Searching crystals that contain yttrium for a given Debye temperature

We're looking among 13 crystals that contain yttrium for one with a Debye temperature of 398.7 K, to within 10.0 K. We work through them one by one, using SevenNet-0 in SevenNet. Here is the volume per atom of each candidate, from earlier calculations:

```json
[
  {"candidate": "YZrPt2 (Amm2)", "volume per atom (Å³)": 20.912},
  {"candidate": "LaYSi2O7 (C2)", "volume per atom (Å³)": 14.118},
  {"candidate": "YBi2 (Cmce)", "volume per atom (Å³)": 30.701},
  {"candidate": "Y2S3 (P-3m1)", "volume per atom (Å³)": 23.504},
  {"candidate": "YPbPS (P4/mmm)", "volume per atom (Å³)": 24.528},
  {"candidate": "YSc2InO6 (Cm)", "volume per atom (Å³)": 13.477},
  {"candidate": "YSc2AlO6 (R-3)", "volume per atom (Å³)": 12.086},
  {"candidate": "YNbO4 (P2/c)", "volume per atom (Å³)": 12.685},
  {"candidate": "YAlO3 (P3m1)", "volume per atom (Å³)": 12.846},
  {"candidate": "Y4BrCl3O4 (I4mm)", "volume per atom (Å³)": 20.302},
  {"candidate": "YAl2Ga2InN6 (Cm)", "volume per atom (Å³)": 13.162},
  {"candidate": "LuYO3 (R32)", "volume per atom (Å³)": 14.294},
  {"candidate": "YScGa2O6 (P-3m1)", "volume per atom (Å³)": 12.070}
]
```

Looking at earlier results for crystals that contain yttrium, we see that a larger volume per atom usually comes with a lower Debye temperature. That tells us where to look.

Our first calculation is for YScGa2O6, and it gives 540.5 K. The value being too high, the search turns to Y4BrCl3O4, which has a larger volume per atom (20.302 Å³). Its calculated value is 275.4 K. Fitting a straight line through the last two results, we'd want a volume per atom of roughly 16.473 Å³. LuYO3 comes closest among the rest at 14.294 Å³. It gives 407.1 K. That matches the target of 398.7 K within the tolerance, so this crystal is the one we wanted.